This record asks which of 9 crystals of space group R3 has a shear modulus of 60 GPa, to within 2 GPa. The shear modulus is calculated for one candidate at a time with SevenNet-0 in SevenNet 0.13.0. For each candidate, the volume per atom is already known from earlier calculations and is given here.

| candidate | volume per atom (Å³) |
|---|---|
| HfZn2PbO6 | 12.32 |
| GaBi3O6 | 14.94 |
| Co3IrSi3Ge | 12.02 |
| LuAl2GaO6 | 10.19 |
| Y2AlInO6 | 12.48 |
| ScTiAlBiO6 | 11.74 |
| Mg2SiGeO6 | 9.59 |
| In6AsP5 | 26.73 |
| AlGa3O6 | 9.73 |

Among crystals of space group R3, a larger volume per atom has mostly gone with a lower shear modulus in earlier results. The search used this as a guide.

First candidate: Mg2SiGeO6, 94 GPa.

To bring the value down, a candidate with a larger volume per atom is needed. GaBi3O6, whose volume per atom is 14.94 Å³, gives 18 GPa.

Taking the last two results as points on a straight line places the target at a volume per atom near 11.98 Å³. With 12.02 Å³, Co3IrSi3Ge is the nearest remaining candidate. It gives 60 GPa.

The search ends with this crystal, whose result is within the tolerance.